The question is at which share of Te replaced by S the band gap of Ba2GeTe2Se2 (P2_1/m) reaches 1.22 eV, to within 0.05 eV. We answer it by calculation with PBEsol in SIESTA 5.4.2. The calculations are limited to a fixed set of settings, namely 0, 25, 50, 75 and 100 %, and no values in between are available.

We begin at 50 % and obtain 0.89 eV.

We are too low, but one run does not show which direction raises the value. A second run at 75 % gives 1.20 eV. With this the target of 1.22 eV is reached within the tolerance, and the search ends after two runs.